# Which of the crystals of space group P3m1 meets a target band gap

The task is to find which of 15 crystals of space group P3m1 has a band gap of 0.399 eV, to within 0.090 eV. Calculations with HSE03 in VASP give the band gap of one candidate at a time. Before these calculations, the crystal structures had been relaxed with PBE. We already know the mean atomic mass of every candidate and list it below.

```
candidate	mean atomic mass (u)
InAuSb2	138.8
HfGe3Sn4	108.9
Cd2SeS	84.0
MnZnSO	42.1
Al2GaSb2As	73.7
ZnCdTeSe	96.1
Zn2SeS	60.4
InBN2	38.4
Hg2SeS	128.1
GaInSbAs3	88.5
YAl4BN6	24.3
Si3Sn2C5	38.2
Al2GaAsN2	37.8
Ga2InAs2P	72.5
In2SbAs	106.6
```

Earlier results indicate that, within crystals of space group P3m1, the band gap is mostly smaller where the mean atomic mass is higher. This trend guides the selection.

1. First in line is MnZnSO, with a calculated band gap of 1.499 eV.
2. To bring the result down, the next candidate is Cd2SeS, whose mean atomic mass of 84.0 u is higher. It gives 1.444 eV.
3. That is too high, so the next candidate has a higher mean atomic mass: Hg2SeS, at 128.1 u. It gives 0.000 eV.
4. The linear estimate from the two latest results points to a mean atomic mass near 115.9 u. The closest remaining candidate is HfGe3Sn4, at 108.9 u, which yields 0.372 eV.

This meets the target of 0.399 eV, so this crystal is the one sought.